**Setting the minimum direct gap of Al4TeSe2S (P3m1) by shear strain between [1-100] and [11-20]**

This search uses PBE+D3(BJ) in VASP to find out at which shear strain between [1-100] and [11-20] the minimum direct gap of Al4TeSe2S (P3m1) comes to 1.33 eV, within 0.01 eV. The available settings are limited to 0, +0.75, +1.5 and +2.25 %.

Run one is at +2.25 % and comes out at 1.21 eV. Run one used an extreme setting, and its value was too low. That leaves settings on one side only, and +0.75 % comes next, giving 1.29 eV. A linear estimate from the last two runs points to about 0.00 %. The closest setting we can use is 0 %, and it gives 1.33 eV. This is close enough to 1.33 eV, and the search ends.